The question here is which pressure sets the volume per atom of TaC (rock salt) to 11.117 Å³, within 0.020 Å³, and we answer it with r2SCAN calculations in the unnamed plane-wave code. Only the settings 0, 5, 10 and 15 GPa are open to calculation.

The first run, at 5 GPa, gives 10.950 Å³.
The value so far is too low. Since pressure lowers the volume per atom, the next run moves to 0 GPa, which gives 11.107 Å³.
This lies within the tolerance of the target, so the search ends.